### Finding the biaxial strain in the (001) plane that gives In2Ge2O7 (Fd-3m) a chosen band gap

Calculations with LDA in Quantum ESPRESSO 7.5 are used to find out at which biaxial strain in the (001) plane the band gap of In2Ge2O7 (Fd-3m) equals 1.435 eV, within 0.030 eV. Only the following settings are available for runs: -2, -1, 0, +1 and +2 %.

The run at 0 % comes first and gives 1.606 eV. This is too high, and one run cannot tell us which way to go. A second run at −1 % gives 1.708 eV. From a straight line through the last two points we estimate +1.7 %. The closest setting available is +2 %, giving 1.227 eV. Drawing a straight line through the last two results, we expect the target near +0.7 %. We run at +1 %, the closest setting available, and obtain 1.425 eV. The value falls within the tolerance, so no further runs are needed. In all, the search took four runs.